The search covers 12 films with (100) faces. Target: an ionisation energy of 6.919 eV, within 0.100 eV. Each candidate is calculated in turn, with PBE in VASP.

Earlier calculations give the band gap of each candidate:

```
candidate       crystal structure              film  band gap (eV)
GaAlAs2(100)                P-4m2            18.3 Å            0.9
MgZnO2(100)                Pmn2_1             6.6 Å            2.2
SiO2(100)                  rutile            12.7 Å            4.6
Ga5Sb4As(100)               I-4m2             4.3 Å            0.7
Y2ScInN4(100)              I4/mmm             9.5 Å            0.4
AlGaS3(100)                  C2/m            22.7 Å            1.4
Sc4InN5(100)                 I4/m            10.8 Å            1.2
GaInTeSe(100)                  C2             4.2 Å            1.3
BaSrZr2O6(100)              I-42m             5.9 Å            3.6
ZrO2(100)                P4_2/nmc            12.7 Å            3.3
AlGaO3(100)                  C2/m            15.7 Å            2.6
SiGe4(100)                   C2/m  17.4 Å, H-capped            0.6
```

Among films with (100) faces, a larger band gap mostly goes with a higher ionisation energy. Earlier results show this. The choice of candidate follows it.

Candidate one is SiGe4(100). Result: 4.487 eV. This undershoots. The search turns to AlGaO3(100), whose band gap is larger at 2.6 eV. The result is 6.896 eV. AlGaO3(100) gives 6.896 eV. This meets the target, after two runs.